The aim is to find the biaxial strain in the (001) plane that gives GaAs (zinc blende) a minimum direct gap of 0.707 eV, to within 0.007 eV. We run calculations with GLLB-SC in GPAW 26.7.0 to find it. The relaxation of the structures was done beforehand, with PBE. The runs are limited to -2.4, -1.6, -0.8 and 0 %.

At 0 %, the first run gives 0.575 eV. The search started at one end of the range, and the result was too low. That leaves only the settings on one side. I chose -0.8 % for the next run. The result was 0.623 eV. The last two runs give a linear estimate of about -2.20 %. The nearest available setting is -2.4 %. It gives 0.707 eV. This is within the tolerance, and the search is finished.